The question is at which biaxial strain in the (010) plane the volume per atom of GaInSbAs (Pmm2) reaches 28.194 Å³, within 0.060 Å³. Calculations with SCAN in VASP answer it. The only settings that can be computed are -1.5, -0.75, 0, +0.75 and +1.5 %.

The search starts at −1.5 %. The result is 27.888 Å³. The current value is too low. From physics, stretching a crystal usually gives it more volume. The search therefore moves to −0.75 %. This run gives 28.183 Å³. This is within the tolerance of the target. The search stops here.